The target is a lattice parameter a of 2.895 Å, with a tolerance of 0.070 Å. There are 16 crystals of the NiAs type to choose from. Each lattice parameter a comes from a PBE calculation in CP2K 2026.2. The mean atomic mass is already known for each candidate. It is listed below.

<table>
<tr><th>candidate</th><th>mean atomic mass (u)</th></tr>
<tr><td>CrTe</td><td>90</td></tr>
<tr><td>MoP</td><td>63</td></tr>
<tr><td>SiC</td><td>20</td></tr>
<tr><td>NiSb</td><td>90</td></tr>
<tr><td>NiTe</td><td>93</td></tr>
<tr><td>TaN</td><td>97</td></tr>
<tr><td>VN</td><td>32</td></tr>
<tr><td>NbC</td><td>52</td></tr>
<tr><td>PtBi</td><td>202</td></tr>
<tr><td>FeSi</td><td>42</td></tr>
<tr><td>LiCl</td><td>21</td></tr>
<tr><td>PdSb</td><td>114</td></tr>
<tr><td>HfGe</td><td>126</td></tr>
<tr><td>ZrGe</td><td>82</td></tr>
<tr><td>PbTe</td><td>167</td></tr>
<tr><td>AgPt</td><td>151</td></tr>
</table>

The choice of candidate relies on earlier results for crystals of the NiAs type. In those results, the lattice parameter a is mostly larger where the mean atomic mass is higher.

The search starts with NiSb. The result is 4.010 Å.

This is too high. So a crystal with a lower mean atomic mass is next: SiC, with 20 u. It gives 2.864 Å.

SiC gives 2.864 Å, which meets the target.